Searching crystals that contain antimony for a target electronic permittivity

Among 11 crystals that contain antimony, we look for one with an electronic permittivity of 3.623 within 0.300, calculating the electronic permittivity with r2SCAN in the unnamed plane-wave code for one candidate at a time.

Earlier calculations give the band gap of each candidate, as the following table lists.

| candidate | structure | band gap (eV) |
|---|---|---|
| KNa2SbS4 | I-42m | 2.499 |
| SrBiSbO6 | P312 | 2.285 |
| BSb | zinc blende | 0.860 |
| Ag3SbS3 | R3c | 1.119 |
| LiSbO3 | R-3 | 3.803 |
| NbSbO4 | P2_1/c | 2.565 |
| Cs2AgSbCl6 | Fm-3m | 1.644 |
| BSbO4 | I4_1/amd | 2.399 |
| Li2YSbSe4 | P2/m | 1.371 |
| Na3SbSeS3 | R3m | 2.153 |
| Li2YSbTe4 | P2/m | 1.119 |

The choice follows a trend from earlier results for crystals that contain antimony: where the band gap is larger, the electronic permittivity is mostly lower.

We begin with Li2YSbTe4, which gives 11.040.

This is too high, so we turn to a crystal with a larger band gap: LiSbO3, with 3.803 eV, which gives 3.349.

The result matches the target within the tolerance, which identifies this crystal as the one sought.